# Search over biaxial strain in the (010) plane for a target density in TiSiN2O (Cc)

At which biaxial strain in the (010) plane does the density of TiSiN2O (Cc) reach 2.845 g/cm³, within 0.007 g/cm³? Calculations with r2SCAN in VASP answer this. At settings other than -1.2, 0, +1.2 and +2.4 %, no runs can be done.

With 0 % as the starting point, the value is 2.830 g/cm³.

It is known that stretching a crystal usually lowers its density. With the current value too low, that points to -1.2 %, and the run there gives 2.863 g/cm³. The search ends without a match. Results for -1.2 % and 0 %, which are neighbours among the available settings, lie on either side of 2.845 g/cm³, yet both fall outside the tolerance. The nearer one is 0 %, with 2.830 g/cm³. Linear interpolation puts the target at roughly -0.5 %.